The question is this. At which biaxial strain in the (0001) plane does the in-plane stress of ZrWMo2N4 (P-3m1) reach 10.2 GPa, within 1.0 GPa? Calculations with PET-OMat-S in UPET 0.3.1 will answer it. Runs are possible at -2.4, -1.2, +1.2 and +2.4 %, and at no other setting.

We begin at -2.4 %. The result is -16.5 GPa. The current value is too low. We recall that more stretching needs more tensile stress. This points to -1.2 % as the next setting, and the calculation gives -7.4 GPa. A straight line through the last two runs reaches the target at about +1.1 %. The nearest available setting is +1.2 %. It gives 6.1 GPa. A straight line through the two latest results suggests about +1.9 %. Since +2.4 % is the nearest setting, we run there. It gives 10.8 GPa. That value falls within the tolerance, and the search stops here.